Which of 9 crystals that contain tantalum comes to a maximum zone-centre phonon frequency without LO shift of 502.27 cm⁻¹, within 20.00 cm⁻¹, was determined through successive SevenNet-l3i5 calculations in SevenNet, one candidate per run.

The following table lists the candidates with their previously known mean atomic masses.

| candidate | structure | mean atomic mass (u) |
|---|---|---|
| YTaPb2S6 | C2/m | 87.7 |
| LuTaGe2O6 | P4/mmm | 59.7 |
| Ta2VN3 | R32 | 75.8 |
| K2TaSbO6 | Fm-3m | 47.7 |
| TiTaNb3Ru5 | Pm | 101.3 |
| TiTaO4 | Cmc2_1 | 48.8 |
| TaVSiC | R3m | 68.0 |
| Ba3Ti2TaO9 | Cmmm | 55.5 |
| TaMoSiC | R3m | 79.2 |

For crystals that contain tantalum, earlier calculations indicate that the maximum zone-centre phonon frequency without LO shift is mostly lower where the mean atomic mass is higher. The search made use of this.

1. Starting with YTaPb2S6, the calculation gives a maximum zone-centre phonon frequency without LO shift of 408.66 cm⁻¹.
2. The value being too low, the search turns to TaMoSiC, which has a lower mean atomic mass (79.2 u). Its calculated value is 489.63 cm⁻¹.

Its result meets the target of 502.27 cm⁻¹ within the tolerance, which identifies it as the crystal sought.